Crystals that contain iodine with a specified maximum zone-centre phonon frequency without LO shift

Among 10 crystals that contain iodine, a crystal is sought whose maximum zone-centre phonon frequency without LO shift is 400.6 cm⁻¹ ± 10.0 cm⁻¹. Candidates are calculated one by one with PET-MAD-S 1.6 in UPET.

The mean atomic mass of each candidate, known beforehand, is given in the table.

| candidate | structure | mean atomic mass (u) |
|---|---|---|
| Ge4Sb2IBr | Cm | 93 |
| Na4PI2N | P3m1 | 49 |
| Hg2AsI | R-3m | 151 |
| SrMgI4 | R-3m | 103 |
| Cs2GaCuI6 | Fm-3m | 116 |
| Na2SnPbI6 | P4/mmm | 113 |
| ScCu2IN2 | P-6m2 | 54 |
| Cd2AsI | R-3m | 107 |
| K2PbIF6 | Fm-3m | 53 |
| CsGeI2Br | Pmmm | 108 |

The choice is guided by earlier results for crystals that contain iodine, in which a higher mean atomic mass was mostly accompanied by a lower maximum zone-centre phonon frequency without LO shift. Ge4Sb2IBr is calculated first. Its maximum zone-centre phonon frequency without LO shift is 171.0 cm⁻¹. The value is below the target, which calls for a lower mean atomic mass. ScCu2IN2, at 54 u, gives 402.1 cm⁻¹. With this result the crystal matches the target of 400.6 cm⁻¹ within the tolerance, and the search stops.